We want to find the biaxial strain in the (10-10) plane at which WC (WC type) attains a phonon-limited resistivity at 300 K of 11.1 μΩ cm, to within 0.1 μΩ cm. This is done with a series of calculations using PBEsol in the unnamed code. A run is possible at each of 0, +0.75, +1.5 and +2.25 %, and these are the only settings we can use.

The first run, at +1.5 %, gives 12.2 μΩ cm. This is too high, and a single run does not tell us which way to move, so a second run is made at +2.25 %. It gives 12.4 μΩ cm. The last step went the wrong way, so the next run is at +0.75 %, on the other side. It gives 11.7 μΩ cm. The linear estimate based on the two most recent runs is about −0.54 %. Since 0 % is the nearest setting available, we calculate there and find 11.2 μΩ cm. With this result inside the tolerance, the search stops, having taken four runs in total.